NiPdGe2 (Pmn2_1): setting the density by way of the biaxial strain in the (010) plane

For NiPdGe2 (Pmn2_1), where does the density hit 8.627 g/cm³, to within 0.009 g/cm³, as we vary the biaxial strain in the (010) plane? We find out with MACE-MPA-0 in MACE 0.3.16. What we have to work with is a fixed set of settings, namely -2.4, -1.6, -0.8 and 0 %.

First we try -2.4 %. That gives 8.686 g/cm³.

What we have so far is too high. Physics helps here: stretching a crystal usually lowers its density. Following that, the next setting is -0.8 %, and it gives 8.565 g/cm³.

A straight line through the last two runs reaches the target at about -1.62 %. The nearest setting we can use is -1.6 %, and it gives 8.626 g/cm³.

This lands close enough to 8.627 g/cm³, so we are done after three runs.